### Setting the mean nearest-neighbour distance of Hf2TiO6 (Immm) by adjusting the pressure

Which pressure brings the mean nearest-neighbour distance of Hf2TiO6 (Immm) to 2.124 Å, give or take 0.001 Å? The calculations below, done with MACE-MPA-0 in MACE, settle it. Keep in mind that calculations could only be done for 0, 2, 4 and 8 GPa.

At 2 GPa, the first calculation comes out at 2.128 Å.

Here the physics helps: pressure usually brings the atoms closer together. With the current value too high, the search moves to 4 GPa, giving 2.122 Å.

No setting hits the target. The target of 2.124 Å lies between the results for 2 GPa and 4 GPa, two neighbouring settings, but neither is within tolerance. The closest is 4 GPa at 2.122 Å, and a straight line between the two results reaches the target at about 3.3 GPa.